For Al2InN3 (Cmc2_1), the biaxial strain in the (001) plane giving a maximum zone-centre phonon frequency without LO shift of 691.5 cm⁻¹ (within 2.0 cm⁻¹) is determined by a series of MACE-MPA-0 runs in MACE 0.3.16. No settings other than -1.5, 0, +1.5 and +3 % were considered in the runs.

The first calculation, at +3 %, results in 670.7 cm⁻¹. Since the value at the extreme setting was already too low, the search is limited to the settings on one side. 0 % is tried next and gives 692.3 cm⁻¹. With this, the tolerance is satisfied. In total, two runs were made.